We want to find the biaxial strain in the (010) plane at which SiGe (Cc) has a mean nearest-neighbour distance of 2.3689 Å, within 0.0020 Å. The runs are done with Tersoff in LAMMPS. Keep in mind that calculations are available only at -3, -2, -1 and 0 %, so the answer has to be one of these settings.

The first run, at -3 %, gives 2.3408 Å. So far the result is too low. Recall that stretching a crystal usually moves its atoms apart. Following that, we try -2 % next and obtain 2.3552 Å.

A linear estimate from the last two points puts the target near -1.0 %. We take the closest setting, -1 %, and obtain 2.3699 Å. This is within the tolerance, so the search stops here.